## MnB (Cmcm): finding the right biaxial strain in the (010) plane for a target density of states near the Fermi level

We want the density of states near the Fermi level of MnB (Cmcm) at 0.81 states/eV per atom, within 0.01 states/eV per atom, and need the biaxial strain in the (010) plane that gets us there. Method: vdW-DF2, program: VASP. Structures come from an earlier relaxation with PBEsol. The available settings are limited to -1.6, -0.8, 0, +0.8 and +1.6 %, and the answer must be sought among these.

Starting point 0 %, result 0.76 states/eV per atom.

That is too low, and one run doesn't show which way to go, so we tried +1.6 % next. It gives 0.71 states/eV per atom.

Drawing a straight line through the last two points puts the target near -1.60 %. So next is -1.6 %: 0.81 states/eV per atom.

That matches 0.81 states/eV per atom within the tolerance. Search finished.

The table below collects the runs above, oldest first.

| strain (%) | DOS within 0.2 eV of the Fermi level (states/eV per atom) |
|---|---|
| 0 | 0.76 |
| 1.6 | 0.71 |
| -1.6 | 0.81 |